Finding the share of N replaced by P that gives Sc2AlGa3N6 (P31m) a desired density

To find out which share of N replaced by P gives Sc2AlGa3N6 (P31m) a density of 3.233 g/cm³, within 0.070 g/cm³, we carry out a series of PBEsol calculations in Quantum ESPRESSO. Calculations are available only at the following settings: 0, 16.7, 50, 83.3 and 100 %.

A first calculation at 16.7 % yields 4.464 g/cm³. This is too high, and from one run alone we cannot tell which way to go. A second run at 0 % gives 4.694 g/cm³. The last step went the wrong way, so we go to the other side, to 83.3 %, which gives 3.421 g/cm³. A linear estimate from the last two points puts the target near 96 %, so we run at 100 %, the closest setting, and obtain 3.213 g/cm³. That is close enough to the target of 3.233 g/cm³, and the search stops.